This search looks for the biaxial strain in the (001) plane at which the density of ZrTaNbN3 (Imm2) comes to 10.21 g/cm³, to within 0.02 g/cm³. LDA calculations, run in VASP. The available settings are -1.2, 0, +1.2 and +2.4 %, and no others can be run.

Starting at 0 %: 10.49 g/cm³. Current result: too high. Because stretching a crystal usually lowers its density, +2.4 % is the setting to try next. The run gives 10.22 g/cm³. Close enough to the target of 10.21 g/cm³. Search finished.